Search among crystals that contain phosphorus for a set minimum direct gap

This memo tracks a search over 17 crystals that contain phosphorus. Target minimum direct gap: 0.70 eV, within 0.10 eV. Runs use AM05 in VASP, one crystal at a time. The crystal structures were relaxed beforehand with PBEsol.

For every candidate, the mean atomic mass is known in advance. It is given below.

| candidate | mean atomic mass (u) |
|---|---|
| AlGa2In3P6 (C2) | 58.1 |
| YAlGa2P4 (Pm) | 47.4 |
| AlGa4As3P2 (I-4m2) | 59.3 |
| B3PN2 (I-4m2) | 15.2 |
| BaLi4P2 (I4_1/amd) | 32.4 |
| AlGaIn2As2P2 (Fmm2) | 67.3 |
| Al2AsP (P3m1) | 40.0 |
| AlIn4As3P2 (I-4m2) | 77.3 |
| BaPO3 (P2_1/c) | 43.3 |
| Ga3As2P (P3m1) | 65.0 |
| Ge3P4 (P31c) | 48.8 |
| Ga3In2P5 (R3m) | 59.4 |
| Al2AsP (R3m) | 40.0 |
| AgP2 (P2_1/c) | 56.6 |
| Ga4InAs2P3 (R3m) | 63.6 |
| AlInB2P4 (Amm2) | 35.9 |
| Ga3PO7 (R3m) | 32.0 |

In earlier results for crystals that contain phosphorus, mean atomic mass and minimum direct gap mostly move in opposite directions. A higher mean atomic mass points to a smaller minimum direct gap. The next candidate is picked on that basis.

The first run is on AlGa4As3P2. It gives 1.26 eV. Too high. Next is a crystal with a higher mean atomic mass: Ga3As2P, at 65.0 u. It gives 0.85 eV. A linear estimate puts the target at about 67.1 u in mean atomic mass. The nearest candidate left is AlGaIn2As2P2, with 67.3 u. Result: 0.76 eV. This is the crystal that was looked for. The search ends after three runs.